## A search among films that contain cadmium for a chosen maximum atomic spin moment

Which of 9 films that contain cadmium has a maximum atomic spin moment of 2.1 μB, within 0.2 μB? To find out, I calculated the maximum atomic spin moment of the candidates one at a time with PBEsol in Quantum ESPRESSO 7.5.

As a starting point, here are the densities of states near the Fermi level of the candidates from earlier calculations.

| candidate | crystal structure | film | DOS within 0.2 eV of the Fermi level (states/eV per atom) |
|---|---|---|---|
| Cd3Fe2O5(001) | – | 12 Å, Fe at the surface | 0.8 |
| Na2CdFeAs2(001) | P-4m2 | 21.6 Å | 0.7 |
| CdCoO2(10-10) | R-3m | 4.4 Å | 0.6 |
| CdCoTe2(11-20) | R3m | 6.4 Å | 1.0 |
| Cd3Cu2O5(110) | – | 9 Å, Cu at the surface | 0.5 |
| CdCoIrSi(110) | P4mm | 6.0 Å | 0.9 |
| MnCdSeS(11-20) | R3m | 5.7 Å | 0.4 |
| MnCdTe2(11-20) | P-3m1 | 6.2 Å | 0.4 |
| CdCoAs(100) | P4/nmm | 6.0 Å | 0.8 |

The search was guided by a trend seen in earlier results for films that contain cadmium, namely that a higher density of states near the Fermi level mostly comes with a smaller maximum atomic spin moment. The search began with Na2CdFeAs2(001), which gave 3.0 μB. To bring the value down, the next crystal needed a higher density of states near the Fermi level. I took Cd3Fe2O5(001), with 0.8 states/eV per atom, and the result was 3.3 μB. Contrary to the rule of thumb, Cd3Fe2O5(001) moved the result away from the target. The density of states near the Fermi level clearly does not decide the matter alone, and the search went on. To bring the value down, the next crystal needed a higher density of states near the Fermi level. I took CdCoTe2(11-20), with 1.0 states/eV per atom, and the result was 2.0 μB. That result identifies the crystal I was looking for, and no further candidates were examined.